Which of 9 crystals of three elements has a formation energy of -0.753 eV/atom, within 0.090 eV/atom? We calculate the formation energy one candidate at a time with PBEsol in Quantum ESPRESSO.

From earlier calculations, the mean nearest-neighbour distance of each candidate is already known:

```
candidate          mean nearest-neighbour distance (Å)
NbCrS4 (Cmmm)                                    2.327
Ta4CN (P31m)                                     2.151
AlCu2Ru (F-43m)                                  2.526
HfSiO4 (I4_1md)                                  1.807
Li3BN2 (I4_1/amd)                                1.690
Cu2PdSn (P2_1/m)                                 2.601
PtTeSe (P3m1)                                    2.601
Ba2SnO4 (I4/mmm)                                 2.227
NbVO4 (P-4m2)                                    1.961
```

For crystals of three elements, earlier results show that the formation energy is mostly higher where the mean nearest-neighbour distance is larger. We let this guide the search.

Candidate one: NbVO4. Result: -2.443 eV/atom.

Because the result is too low, AlCu2Ru is calculated next. Its mean nearest-neighbour distance of 2.526 Å is larger, and it yields -0.141 eV/atom.

Following a straight line through the last two points, we look for a mean nearest-neighbour distance near 2.376 Å. That leads to NbCrS4 (2.327 Å), with a result of -0.760 eV/atom.

This crystal meets the target, and the search ends after three runs.